# The band gap of GaInSe2 (R3m) as a function of biaxial strain in the (0001) plane: work so far

For GaInSe2 (R3m), the task is to tune the biaxial strain in the (0001) plane until the band gap is 0.51 eV, within 0.03 eV. Each setting is calculated with PBE+D3(BJ) in GPAW 26.7.0. The available settings are -2.4, -1.6, -0.8 and 0 %, and any answer must come from this list.

At 0 %, the starting point, the result is 0.36 eV.

The first run already used the setting at the end of the range, and its value came out too low. Only settings on one side remain, so the next run used -0.8 %, which gave 0.53 eV.

That meets the target of 0.51 eV within the tolerance, which ends the search after two runs.

Interpolated between the calculated points, the value 0.51 eV is reached at roughly -0.706 %.